For ZnSnO3 (C2/m), the question is which strain along [001] under uniaxial stress gives a band gap of 2.384 eV, within 0.004 eV. Calculations with HSE06@PBE, run in GPAW 26.7.0, are used to answer it. Before these calculations, the structures had been relaxed with another method, PBE. Calculations are available only at the following settings: 0, +1.5, +3 and +4.5 %.

A first calculation at 0 % yields 2.332 eV. Run one used an extreme setting and fell short of the target. With only one direction left to try, +3 % came next and gave 2.405 eV.

A straight line through the last two runs reaches the target at about +2.1 %. The nearest available setting is +1.5 %, which gives 2.384 eV. This is within the tolerance, so the search ends here.